At what share of In replaced by Al does the Poisson's ratio of InN (zinc blende) reach 0.2613, to within 0.0050? This is answered with a series of PBEsol calculations in the unnamed plane-wave code. The permitted settings are fixed at 25, 50, 75 and 100 %, and no other values can be requested.

Starting at 75 % gives a value of 0.2763.
This is too high, and one run does not show which way to go, so a second run is made at 100 %. It gives 0.2526.
As the neighbouring settings 75 % and 100 % bracket 0.2613 but both miss the tolerance, the search closes without a result. The nearest value is 0.2526, obtained at 100 %, and a straight line between the two results meets the target at approximately 91 %.